Using PBEsol in VASP 6.6.1, I searched for the biaxial strain in the (001) plane at which Sn4Pb2Te3Se3 (P2/m) has a volume per atom of 28.4 Å³, within 0.1 Å³. Only the settings -3.6, -2.4, -1.2 and 0 % are open to calculation here.

The first run, at 0 %, gives 29.4 Å³. The current value is too high. From physics, stretching a crystal usually gives it more volume. The next setting is therefore -2.4 %, and there the value is 28.7 Å³. Drawing a straight line through the last two points puts the target at about -3.4 %. At -3.6 %, the closest available setting, the result is 28.4 Å³. With this result the search is finished, after three runs in total.